Finding a crystal with a given formation energy among crystals of space group Im-3

Among 14 crystals of space group Im-3, the one with a formation energy of -1.501 eV/atom is to be found, to within 0.040 eV/atom. The candidates are calculated one at a time in VASP with PBE+U. Before the search is started, the mean atomic mass is known for every candidate, as shown below.

```
candidate    mean atomic mass (u)
LuMn4Cu3O12                    39
Mn3AgRu4O12                    43
TmMn4Cu3O12                    39
Mn3Ni4PbO12                    40
LiMn4Fe3O12                    29
Mn3Cr4PbO12                    39
PrFe4Co3O12                    37
LiCr7O12                       28
SrCr3Bi4O12                    64
NaMn3Co4O12                    31
CaMn3Si4O12                    25
GdRu4Sb12                     119
CaMn4Co3O12                    31
LuMn3Cr4O12                    37
```

Among crystals of space group Im-3, a higher mean atomic mass has mostly been found together with a higher formation energy in earlier results. The search is guided by this rule.

A value of -1.834 eV/atom is obtained for LuMn4Cu3O12, the first candidate. This result is too low, so a crystal with a higher mean atomic mass is chosen next: Mn3AgRu4O12, whose mean atomic mass is 43 u. It gives -1.503 eV/atom. Since the result is close enough to the target, -1.501 eV/atom, this crystal is taken as the answer.